Search over biaxial strain in the (001) plane for IrO2 (rutile): the maximum zone-centre phonon frequency without LO shift should come to 644.6 cm⁻¹ within 4.0 cm⁻¹. Calculations: MACE-MPA-0, MACE 0.3.16. Runs are limited to -1.5, -0.75, 0, +0.75 and +1.5 %.

Starting at 0 %, the result is 661.0 cm⁻¹. The value is above the target, and the direction is not yet known. Second run at +0.75 % gives 642.9 cm⁻¹. This is within the tolerance, so the search ends.